# Search over biaxial strain in the (0001) plane for a wanted volume per atom of YCr2BiO6 (R3)

Here the biaxial strain in the (0001) plane is varied until the calculated volume per atom of YCr2BiO6 (R3) lies within 0.02 Å³ of 13.03 Å³. All runs use MACE-MPA-0 in MACE. The available settings are 0, +1.2, +2.4 and +3.6 %, and runs at any other setting are not possible.

The search begins at 0 %, where the calculation gives 12.92 Å³. It is known that stretching a crystal usually gives it more volume. With the value so far too low, the workflow continues on the side this indicates and calculates +2.4 %, which yields 13.17 Å³.

A straight line through the last two runs reaches the target at about +1.1 %. The nearest available setting is +1.2 %, which gives 13.04 Å³. The value is close enough to the target, and the workflow ends the search at this point.